For Ba3HfTi2O9 (P-3m1), the share of Ba replaced by Sr is sought that brings the lattice parameter a to 5.717 Å, within 0.006 Å, using PBE calculations in GPAW. Calculations are available only at 0, 33.3, 66.7 and 100 %.

Run one, at 33.3 %: 5.748 Å.

The value lies above the target. With one point the direction is unknown, so a second run follows at 0 %, giving 5.781 Å.

A straight line through the last two runs reaches the target at about 65 %. The nearest available setting, 66.7 %, gives 5.713 Å.

This matches the target within the tolerance. The search ends here, after three runs.